# How the volume per atom of BaZrS3 (Pnma) responds to biaxial strain in the (010) plane

This search looks for the biaxial strain in the (010) plane that brings the volume per atom of BaZrS3 (Pnma) to 24.3 Å³. A deviation of up to 0.1 Å³ is accepted. All runs use CHGNet 0.3.0+D3(BJ) in the chgnet package. The set of possible settings was limited to -3, -1.5, 0, +1.5 and +3 %.

Run one is at -3 %, with a result of 23.9 Å³.

The value obtained so far is too low. Since stretching a crystal usually gives it more volume, the search moves to -1.5 %. This run gives 24.2 Å³.

The tolerance is met, and the search stops after two runs.